# Searching among films with (11-20) faces for a set value of surface energy

The question is which of 12 films with (11-20) faces has a surface energy of 0.430 J/m², within 0.100 J/m². The surface energy is calculated one candidate at a time with PBEsol in the unnamed plane-wave code.

Earlier calculations give the mean nearest-neighbour distance for every candidate. The following table lists them.

```
candidate,crystal structure,film,mean nearest-neighbour distance (Å)
MgZnHgTe3(11-20),P3m1,9.0 Å,2.6734
CsCd4P3(11-20),R-3m,8.7 Å,2.6724
ZnGeO3(11-20),R-3,10.0 Å,1.8691
Si7Pb(11-20),R3m,3.9 Å,2.3815
TiTaC(11-20),P3m1,7.6 Å,2.0672
Zr2CN(11-20),R-3m,4.9 Å,2.2342
ScIn3C3(11-20),P-6m2,7.6 Å,2.0754
PdTe2(11-20),CdI2 type,6.1 Å,2.6214
Sc2BiP(11-20),P6_3/mmc,7.6 Å,2.6305
PtTeSe(11-20),P3m1,9.8 Å,2.4956
InCuSe2(11-20),R3m,6.1 Å,2.4115
TiB2(11-20),P6/mmm,6.0 Å,1.9132
```

Among films with (11-20) faces, a larger mean nearest-neighbour distance mostly goes with a lower surface energy. The search uses this rule to choose the next candidate. Candidate one is Sc2BiP(11-20). Its calculated surface energy is 1.235 J/m². The result exceeds the target. So we choose MgZnHgTe3(11-20), whose mean nearest-neighbour distance is larger at 2.6734 Å. Its result is 0.253 J/m². The result falls short of the target. So we choose CsCd4P3(11-20), whose mean nearest-neighbour distance is smaller at 2.6724 Å. Its result is 0.437 J/m². This is the crystal that was looked for. No further candidates need to be checked.